**The biaxial strain in its plane at which WTe2 (single layer) reaches a chosen mean nearest-neighbour distance**

At which biaxial strain in its plane does the mean nearest-neighbour distance of WTe2 (single layer) reach 2.755 Å, within 0.001 Å? Calculations with WC in SIESTA answer this. Calculations can only be carried out at the following settings: 0, +1, +2 and +3 %.

The first run, at 0 %, gives 2.744 Å. The value so far is too low. Since stretching a crystal usually moves its atoms apart, the next setting to try is +1 %, which gives 2.749 Å. The linear estimate from the last two runs is about +2.2 %. The closest setting we can use is +2 %, and there the result is 2.755 Å. No more runs are needed, since this result is within the tolerance of the target.